### Which of the crystals of space group C2/m that contain tin has the wanted density

The aim is a density of 2.9 g/cm³, within 0.1 g/cm³, among 10 crystals of space group C2/m that contain tin. Each candidate gets its own PBEsol calculation in VASP 6.6.1. Already available for every candidate is the mean atomic mass, listed here.

```
candidate   mean atomic mass (u)
Ge3Sn2Se5                     85
SnPb5Te6                     160
Na6ZnSn2                      49
Ge3Sn2S5                      62
BaSn2PbS4                     89
Na2CaSnO4                     34
Ge3Sn2Te5                    109
CoNi2Sn2S2                    68
La2MnSnO6                     55
Hf5SnN6                       91
```

Within crystals of space group C2/m that contain tin, earlier results mostly pair a higher mean atomic mass with a higher density. The selection follows this.

First candidate: Ge3Sn2Se5, with a density of 6.0 g/cm³. With the value too high, Na6ZnSn2 comes next for its lower mean atomic mass of 49 u, and it gives 3.0 g/cm³. Found it. This crystal meets the tolerance after two runs.